At which biaxial strain in the (001) plane does the band gap of ZnHgSeS (Pmm2) come to 1.099 eV, within 0.004 eV? This is determined below with HSE06 in VASP. Prior to these calculations, the structures were relaxed with r2SCAN. The settings considered here are restricted to -3, -1.5, 0, +1.5 and +3 %.

At 0 %, a value of 1.076 eV is obtained. The result falls short of the target. A second run, at -1.5 %, is needed to establish the direction, and it gives 1.050 eV. A straight line through the last two runs reaches the target at about +1.3 %. The nearest available setting, +1.5 %, gives 1.097 eV. The result is therefore sufficiently close to the target of 1.099 eV, and no further runs were needed.